To find where the mean nearest-neighbour distance of ZrZnN2 (P3m1) comes to 1.968 Å, within 0.002 Å, we vary the thickness of a film with (11-20) faces and calculate each setting with r2SCAN in the unnamed code. Only the settings 4.9, 6.5, 8.2 and 9.8 Å are available for calculation.

We start at 6.5 Å and obtain 1.943 Å. Too low. To find the direction, we add a run at 8.2 Å and obtain 1.967 Å. The value falls inside the tolerance around the target, which ends the search after two runs.